**The density of crystals that contain iodine and how to select by it**

Which of 9 crystals that contain iodine has a density of 4.2 g/cm³, to within 0.1 g/cm³? We calculate the density for one candidate at a time, using PBEsol in VASP 6.6.1.

Each candidate is listed below together with its mean atomic mass, which is known beforehand.

```
candidate    structure  mean atomic mass (u)
CuI           P6_3/mmc                    95
MgI2         CdI2 type                    93
NaI        zinc blende                    75
BaSrI4          P4/mmm                   122
PbTeI6           Fm-3m                   137
CaI            WC type                    83
MgI           wurtzite                    76
H2CI2             Fmm2                    54
ZrSnI6           Fm-3m                   121
```

Among crystals that contain iodine, earlier results show that a higher mean atomic mass mostly goes with a higher density. This trend helps us decide which candidate to try next.

Beginning with MgI2, we find 4.5 g/cm³.

This is too high, so we turn to a crystal with a lower mean atomic mass: CaI, whose mean atomic mass is 83 u. It gives 4.4 g/cm³.

A straight line through the last two results puts the target at a mean atomic mass of about 63 u. Of the candidates left, H2CI2 comes nearest with 54 u, and it gives 4.1 g/cm³.

This is the crystal we were looking for, and it took three runs to find it.